### The volume per atom of crystals that contain sulfur and the search for a target value

This search looked for a crystal among 15 crystals that contain sulfur with a volume per atom of 21.04 Å³, within 0.40 Å³. The volume per atom was computed one candidate at a time, with PET-OMAD-S in UPET 0.3.1.

The following table lists the candidates with their mean atomic mass, which did not need to be calculated.

```
candidate          mean atomic mass (u)
Au3AsS4 (I-42m)                    99.3
CdHgTeS (Pmm2)                    118.2
ZnCd4SeS4 (Cm)                     72.2
Cd4TeSe2S (P-42m)                  95.9
KLiS (P4/nmm)                      26.0
Na2S (Pnma)                        26.0
K3SbS4 (I-43m)                     45.9
MgS2 (P6_3/mmc)                    29.5
YSc3S4 (Pm-3m)                     44.0
GaAuSnS4 (I-4)                     73.4
Sn2Pb6SeS7 (Imm2)                 111.5
Nb2S5 (Pmmn)                       49.4
HfTi2SiS8 (Pmma)                   46.6
ZrHfTi2S8 (C2/m)                   51.8
Si2SnPbS6 (R3)                     57.4
```

Earlier results showed a trend for crystals that contain sulfur: those with a higher mean atomic mass mostly had a larger volume per atom. This guided which candidate was tried.

The first candidate was GaAuSnS4, with a calculated volume per atom of 22.92 Å³. Since the result was above the target, I moved to a lower mean atomic mass and took Si2SnPbS6 (57.4 u). This gave 26.35 Å³. With Si2SnPbS6, the value moved away from the target instead of toward it. This showed that the mean atomic mass alone did not decide the result, and the search was continued. Because the result was too high, the search turned to a lower mean atomic mass. KLiS, with a mean atomic mass of 26.0 u, gave 20.98 Å³. The result was within the tolerance, so this crystal was the one looked for.